Question: at which share of Zr replaced by Hf does the lattice parameter b of CaZrS3 (Pnma) reach 3.680 Å, within 0.001 Å? We answer this with PBEsol calculations in the unnamed code. Only the settings 0, 25, 50, 75 and 100 % are available for runs.

Run 1 is at 0 % and gives 3.698 Å. Run one sat at the edge of the available settings. The value it gave was too high. So the search can only move one way from here. Next up is 50 %, which gives 3.685 Å. A straight line through the last two runs reaches the target at about 69 %. The nearest available setting is 75 %, which gives 3.679 Å. That is close enough to 3.680 Å. We stop after three runs.